The aim of this part of the work was to locate the pressure for which the volume per atom of Rh (fcc) equals 13.48 Å³ within a tolerance of 0.02 Å³. The calculations were carried out with MEAM in LAMMPS 22 Jul 2025. Since runs are possible only at 0, 2.5, 5, 7.5 and 10 GPa, the answer is restricted to these values.

At 0 GPa, the initial run gives 13.72 Å³. It is known that pressure lowers the volume per atom. As the current result was too high, this pointed to 5 GPa as the next setting, and the run there gave 13.48 Å³. This value lies within the tolerance, so the search was complete after two runs.